We screened 13 films with (111) faces for a work function of 4.88 eV, within 0.06 eV, by calculating one candidate at a time with PBE in VASP 6.6.1. Earlier calculations had provided the mean nearest-neighbour distance for every candidate, as summarised in the following table.

\begin{tabular}{lrrr}
\hline
candidate & crystal structure & film & mean nearest-neighbour distance (Å) \\
\hline
MnPt3(111) & Cu3Au type & 6.8 Å & 2.750 \\
In7Pb2(111) & – & 10 Å, Pb at the surface & 3.150 \\
Ni3Au3Pd2(111) & – & 8 Å, Au at the surface & 2.518 \\
Cu3Pt(111) & Cu3Au type & 6.5 Å & 2.602 \\
Ru(111) & fcc & 4.4 Å & 2.535 \\
Nb2Zn3Ag3(111) & – & 9 Å, Ag at the surface & 2.721 \\
FeNi2(111) & – & 12 Å, Fe at the surface & 2.487 \\
AuBi2(111) & fluorite & 12.3 Å & 3.052 \\
MgIn3(111) & Cu3Au type & 8.0 Å & 3.228 \\
Ni3Cu3Pd2(111) & – & 8 Å, Cu at the surface & 2.548 \\
Cu2Au3(111) & – & 12 Å, Cu at the surface & 2.708 \\
Co3Cu(111) & Cu3Au type & 4.1 Å & 2.400 \\
Fe3Ni3Pt2(111) & – & 9 Å, Ni at the surface & 2.524 \\
\hline
\end{tabular}

Previous results on films with (111) faces showed the mean nearest-neighbour distance and the work function mostly moving in opposite directions, those with a larger mean nearest-neighbour distance having a smaller work function. This guided the search. For MgIn3(111), calculated first, the work function came out as 3.82 eV. As the result was too low, Nb2Zn3Ag3(111) followed, with a smaller mean nearest-neighbour distance of 2.721 Å. It gave 4.48 eV. From a straight line through the two latest results, the target was expected near a mean nearest-neighbour distance of 2.414 Å. We therefore calculated Co3Cu(111), with 2.400 Å, and obtained 5.00 eV. A linear estimate based on the last two results gave a mean nearest-neighbour distance of about 2.474 Å. The candidate FeNi2(111), with 2.487 Å, was closest and resulted in 5.04 eV. Against the expected tendency, FeNi2(111) gave a value further from the target. The mean nearest-neighbour distance was therefore not the only factor, and the search went on. As the result was too high, Ni3Cu3Pd2(111) followed, with a larger mean nearest-neighbour distance of 2.548 Å. It gave 4.88 eV. This crystal was accordingly the one sought, and no further candidates were examined after five runs.